Among 11 germanium-doped crystals that contain nitrogen, the one with a maximum gap near the Fermi level of 0.75 eV, within 0.09 eV, was sought. The maximum gap near the Fermi level was calculated for one candidate at a time with PBEsol in the unnamed plane-wave code. The distance to the site's neighbours of each candidate, as known from earlier calculations, is listed in the following table.

| candidate | crystal structure | defect | mean distance to neighbours (Å) |
|---|---|---|---|
| Al2GaInN4 | Cm | Ge-doped, cell of 32 atoms | 1.914 |
| CuPN2 | I-42d | Ge-doped, cell of 32 atoms | 2.169 |
| Al2GaB2N5 | R3m | Ge-doped, cell of 40 atoms | 1.844 |
| CuCSN | R3m | Ge-doped, cell of 52 atoms | 1.681 |
| Ca2NCl | R-3m | Ge-doped, cell of 28 atoms | 2.741 |
| Al3InN4 | P3m1 | Ge-doped, cell of 32 atoms | 1.913 |
| Si2CN4 | Aea2 | Ge-doped, cell of 28 atoms | 1.661 |
| YSc2InN4 | I-4m2 | Ge-doped, −0.75% biaxial strain in the (001) plane, cell of 40 atoms | 2.256 |
| TiSiN2O | Cc | Ge-doped, cell of 30 atoms | 1.814 |
| Li2PNO2 | Cmc2_1 | Ge-doped, cell of 36 atoms | 1.791 |
| Sc2Al2InN5 | R3m | Ge-doped, cell of 40 atoms | 2.124 |

The selection was guided by earlier results for germanium-doped crystals that contain nitrogen, in which a larger distance to the site's neighbours is mostly accompanied by a smaller maximum gap near the Fermi level. The calculation for Ge-doped CuCSN, taken first, gave 1.43 eV. A crystal with a larger distance to the site's neighbours was needed after this high value, and Ge-doped Al2GaB2N5, at 1.844 Å, was calculated, giving 2.71 eV. The result for Ge-doped Al2GaB2N5 moved away from the target, contrary to the rule of thumb, so the distance to the site's neighbours does not alone determine the outcome. The search was continued. A crystal with a larger distance to the site's neighbours was needed after this high value, and Ge-doped CuPN2, at 2.169 Å, was calculated, giving 0.53 eV. According to a linear estimate, a distance to the site's neighbours of about 2.136 Å is required. The nearest candidate left is Ge-doped Sc2Al2InN5, at 2.124 Å, which gave 0.70 eV. Since the result corresponds to the target of 0.75 eV, this crystal was taken as the one sought.